To settle which strain along [11-20] under uniaxial stress yields a band gap of 2.414 eV for MgZn4S5 (R3m), within 0.004 eV, a series of optB88-vdW calculations was run in SIESTA. All values refer to crystal structures that were relaxed beforehand with r2SCAN. Because runs can only be performed at -3.6, -2.4, -1.2 and 0 %, the question comes down to choosing among these settings.

The first run, at 0 %, gives 2.426 eV. The search began at the edge of the range, where the result turned out too high. That narrowed the options to settings on one side only, and the following run, with -2.4 %, gives 2.366 eV. The target lies between the results at -2.4 % and 0 %, so the next run is made at -1.2 %, which falls between the two. It gives 2.404 eV. The search closes without a match. The target of 2.414 eV lies between the results for -1.2 % and 0 %, two adjacent settings, but both miss by more than the tolerance allows. Of the pair, -1.2 % comes nearest with 2.404 eV. Interpolating linearly between them puts the target at about -0.7 %.

Gathered in one place, the runs look like this, listed from first to last.

```
strain (%)  band gap (eV)
0                   2.426
-2.4                2.366
-1.2                2.404
```